The aim is to find, among 13 crystals that contain strontium, a crystal whose maximum zone-centre phonon frequency without LO shift is 1286.2 cm⁻¹ to within 50.0 cm⁻¹. The maximum zone-centre phonon frequency without LO shift was computed with PET-OMAD-S in UPET 0.3.1, one candidate at a time.

The table below gives the bulk modulus for each candidate, as obtained in earlier calculations.

```
candidate     structure  bulk modulus (GPa)
SrIn2H2           P-3m1                38.8
Sr2CaBi2          P-3m1                29.1
SrIF             P4/nmm                21.5
Sr2ZrHfN4          C2/m               158.4
SrCo2Si2         I4/mmm                88.0
BaSrHgBi2          P3m1                30.9
Sr3Ca3Au2Hg2       Amm2                31.9
RbSr2AsI2         P-6m2                21.2
SrAl2H2           P-3m1                42.2
SrScB4C4           P4/m               158.2
Sr2RuH6           Fm-3m                48.4
Sr6GaP5        P6_3/mcm                36.2
SrWSe4           I4_1/a                32.5
```

For crystals that contain strontium, earlier results indicate that the maximum zone-centre phonon frequency without LO shift is mostly higher where the bulk modulus is higher. The choice of candidates follows this trend.

The search begins with Sr2RuH6. Its maximum zone-centre phonon frequency without LO shift is 1770.6 cm⁻¹.

The value lies above the target. A crystal with a lower bulk modulus is therefore next: RbSr2AsI2, whose bulk modulus is 21.2 GPa. It gives 180.5 cm⁻¹.

Fitting a straight line to the last two results gives a bulk modulus of about 40.1 GPa for the target. The next candidate is SrIn2H2 (38.8 GPa), the nearest one remaining, which gives 1088.0 cm⁻¹.

A linear estimate from the last two results places the target near a bulk modulus of 42.6 GPa. The closest remaining candidate is SrAl2H2, at 42.2 GPa, which gives 1278.3 cm⁻¹.

The search is complete: this is the crystal being looked for.